We want the strain along [001] under uniaxial stress at which SiO2 (rutile) has a volume per atom of 7.62 Å³. A deviation of up to 0.01 Å³ is acceptable. The calculations use BKS in LAMMPS 22 Jul 2025. Only the settings -3, -2, -1 and 0 % are open to us.

We begin at -2 %. The result is 7.57 Å³.

At this point the value is too low. A known fact helps here: stretching a crystal usually gives it more volume. It points the search toward -1 %. The value for -1 % is 7.59 Å³.

Draw a straight line through the last two results. It meets the target near +0.5 %. We run the nearest setting, 0 %, and get 7.62 Å³.

The result is close enough to 7.62 Å³. The search is complete after three runs.